For BeFeNi2 (P4/mmm), the aim is to find the biaxial strain in the (001) plane at which the volume per atom comes to 10.22 Å³, within 0.01 Å³, using PET-OMat-S calculations in UPET 0.3.1. Only the settings 0, +0.75, +1.5 and +2.25 % were available for the runs.

A first run is made at 0 % and gives 10.05 Å³. It is known that stretching a crystal usually gives it more volume. With the present value too low, the next run therefore uses +1.5 %, which yields 10.17 Å³. The last two runs, joined by a straight line, place the target at about +2.13 %. At +2.25 %, the nearest setting to that, the result is 10.22 Å³. With this value inside the tolerance, the search is complete after three runs.

In the table below, the runs described above appear in the order in which they were carried out.

| strain (%) | volume per atom (Å³) |
|---|---|
| 0 | 10.05 |
| 1.5 | 10.17 |
| 2.25 | 10.22 |